**On locating a prescribed minimum direct gap among crystals of two elements**

Among 11 crystals of two elements, a crystal is sought whose minimum direct gap is 0.86 eV, to within 0.10 eV. For this purpose the minimum direct gap is calculated candidate by candidate with PBEsol+D3(BJ) using GPAW. From earlier calculations, the volume per atom is known for each of the candidates. The table below gives these values.

| candidate | volume per atom (Å³) |
|---|---|
| BP (zinc blende) | 11.3 |
| ZnTe (P6_422) | 23.9 |
| Ga2O3 (R-3c) | 9.9 |
| ZnSe (wurtzite) | 21.7 |
| ZnTe (zinc blende) | 26.8 |
| Al2Te3 (R3) | 29.2 |
| SiC (zinc blende) | 10.2 |
| ZnSe (zinc blende) | 21.7 |
| BeO (P4_2/mnm) | 7.2 |
| InP (wurtzite) | 24.6 |
| GeO2 (P3_121) | 13.2 |

Earlier results for crystals of two elements show that those with a larger volume per atom mostly have a smaller minimum direct gap. This is used to guide the choice of candidates.

The search begins with SiC, and its minimum direct gap is found to be 4.46 eV. This result is too high, so a crystal with a larger volume per atom is taken next: InP, with a volume per atom of 24.6 Å³. It gives 0.80 eV. Since this value lies within the tolerance, the crystal is identified as the one that was sought, two runs having been made in all.